# Selection of crystals that contain germanium by formation energy

Among 12 crystals that contain germanium, one is sought whose formation energy equals -0.50 eV/atom, to within 0.08 eV/atom. Candidates are calculated one after another with SevenNet-l3i5, using SevenNet. The table below lists the mean nearest-neighbour distance of every candidate, taken from earlier calculations.

```
candidate,structure,mean nearest-neighbour distance (Å)
SiGe2SnO8,Immm,1.862
Si3Ge5,P3m1,2.430
Mg2GeSnO6,Cm,1.888
SiGe,Cm,2.401
Mn2CoIrGe2,P-6m2,2.452
V4Co2Ni2SiGe3,Fmm2,2.361
ScNbSiGe,Pmc2_1,2.577
VFeIrGe,F-43m,2.580
NbWMo2Si4Ge4,P1,2.658
Si2GeSnO8,Pm,1.850
TiZn2GeO6,R3,1.920
Ge2As2Te4S,Cm,2.636
```

The choice of candidates rests on earlier findings for crystals that contain germanium, according to which their mean nearest-neighbour distances and formation energies mostly increase together.

1. For Si3Ge5, the first candidate, the formation energy is found to be 0.02 eV/atom.
2. The value lies above the target. The next candidate is therefore V4Co2Ni2SiGe3, with a smaller mean nearest-neighbour distance of 2.361 Å, and its calculation yields -0.32 eV/atom.
3. Because this value is above the target, the next calculation concerns TiZn2GeO6, whose mean nearest-neighbour distance is smaller, at 1.920 Å. It returns -1.92 eV/atom.

Taken together with the guiding rule, the results place the mean nearest-neighbour distance of the desired crystal between 1.920 Å and 2.361 Å, in keeping with the target of -0.50 eV/atom. No candidate yet to be examined has a mean nearest-neighbour distance in this range, and the search therefore concluded without a result. Of the crystals computed, V4Co2Ni2SiGe3 came closest, with -0.32 eV/atom.